### Finding the strain along [001] under uniaxial stress at which SnSiO4 (Cmmm) has the desired transverse strain

The aim is to find the strain along [001] under uniaxial stress at which the transverse strain of SnSiO4 (Cmmm) comes to -0.271 %, within 0.030 %. Calculations with rigid-ion Morse in LAMMPS are used for this. Calculations are possible at -1, -0.5, +0.5 and +1 % and at no other settings.

The initial run at -1 % gives a value of 0.285 %. The value obtained is too high. Physically, a crystal that is stretched in one direction usually shrinks across it. The search accordingly proceeds to +0.5 %, with a result of -0.143 %. A linear estimate through the two latest runs gives about +0.95 %. The run at the nearest setting, +1 %, yields -0.282 %. Since this is within the tolerance, the search is closed, having taken three runs in total.